For PbZrO3 (Amm2), we want the biaxial strain in the (100) plane that gives a strain normal to the plane of 2.070 % within 0.200 %. Calculations with PBE in SIESTA settle this. Runs are possible only at the following settings: -3, -1.5, +1.5 and +3 %.

At +1.5 %, the first result is −1.000 %.

Our value is too low. It is known that a crystal that is stretched in a plane usually gets thinner across it. Following that, we try −1.5 % and obtain 1.058 %.

A straight line through the two latest results hits the target at about −3.0 %. The closest setting is −3 %, with a result of 2.055 %.

That is close enough to the target of 2.070 %, and the search stops.